We search among 10 films that contain germanium for a crystal with a work function of 3.41 eV, within 0.05 eV. We calculate the work function for one candidate at a time with PBEsol in VASP.

We list the mean nearest-neighbour distance of all candidates, taken from earlier calculations, in the table below.

```
candidate            crystal structure                     film  mean nearest-neighbour distance (Å)
NiPdSiGe(010)                   Pmc2_1                   11.8 Å                                2.349
LaCuGe(11-20)                 P6_3/mmc                    6.4 Å                                2.616
LaScGe(100)                     I4/mmm                    4.3 Å                                2.809
Si3GeC2(11-20)                    P3m1                    4.9 Å                                1.899
Ru2SiGe(100)                      P2_1                    9.5 Å                                2.432
Sr5Si5Ge3Sn2(11-20)                  –  11 Å, Sn at the surface                                2.722
NiRuGe2(010)                    Pmn2_1                   11.2 Å                                2.391
Ni2Pt2SiGe(11-20)                 P3m1                    5.9 Å                                2.345
CeNi2Ge2(100)                   I4/mmm                    8.2 Å                                2.434
Ni2SiGe(010)                    Pmc2_1                   11.3 Å                                2.281
```

The choice of candidates follows a trend seen in earlier results for films that contain germanium. In these, a larger mean nearest-neighbour distance usually comes with a smaller work function.

The first candidate is LaScGe(100), whose work function comes out at 2.90 eV.

The value falls short of the target. We therefore choose LaCuGe(11-20), whose mean nearest-neighbour distance is smaller at 2.616 Å, and obtain 3.64 eV.

From a straight line through the two most recent results, the target corresponds to a mean nearest-neighbour distance of about 2.676 Å. The closest remaining crystal is Sr5Si5Ge3Sn2(11-20) (2.722 Å), with a result of 3.44 eV.

The value matches the target of 3.41 eV within the tolerance, so this crystal ends the search after three runs.